The aim is to find the share of Nb replaced by Ta at which ScNb3Re2 (Imm2) has a lattice parameter c of 7.435 Å, to within 0.003 Å. The runs use PET-OMAD-S in UPET. Only the settings 0, 33.3, 66.7 and 100 % are available, so the search is limited to these values.

At 66.7 %, the first result is 7.397 Å.

That is too low. One run does not show which way to go, so a second run follows at 0 %. It gives 7.437 Å. That result is close enough to the target of 7.435 Å, and we stop after two runs.